We seek, among 12 crystals that contain aluminium, one with a volume per atom of 9.67 Å³ (tolerance 0.40 Å³). Candidates are calculated one by one with LAK in VASP 6.6.1.

The candidates are listed below with their mean atomic mass, which is known beforehand.

```
candidate      structure  mean atomic mass (u)
Sc2AlBiO6             R3                 42.19
AlIn2N3            P-3m1                 49.77
Al2GaInN4             Cm                 36.82
Al3InAs4           P-43m                 61.93
Al3Ga2InP6          P31m                 43.42
Al3Cu               C2/m                 36.12
Al3SbN4            P-43m                 32.34
AlCoCu      half-Heusler                 49.82
AlCu3               Pmmm                 54.41
Zr2AlB6             R-3m                 30.48
TaAl5             P6_322                 52.64
La2LuAlO6         P4/mmm                 57.58
```

Earlier results for crystals that contain aluminium show that those with a higher mean atomic mass mostly have a larger volume per atom. This guides the choice. Candidate 1 is Al2GaInN4, with a volume per atom of 12.17 Å³. The value is too high. Moving to a lower mean atomic mass, Zr2AlB6 (30.48 u) gives 9.92 Å³. The result agrees with the target of 9.67 Å³ within the tolerance, so this is the crystal sought.